# Finding the thickness of a film with (10-10) faces that gives GaSb (wurtzite) the wanted ionisation energy

I want to find the thickness of a film with (10-10) faces at which GaSb (wurtzite) has an ionisation energy of 4.509 eV, to within 0.020 eV. The runs use PBE in GPAW. Runs are possible only at the following settings: 3.8, 7.6, 11.4 and 15.2 Å.

First run: at 7.6 Å, the value is 4.590 eV. Too high so far. Since a single run gives no direction, a second one follows at 3.8 Å, with 4.954 eV. That moved away from the target. Going the other way, to 11.4 Å, gives 4.511 eV. The target of 4.509 eV is now met within the tolerance, so the search ends after three runs.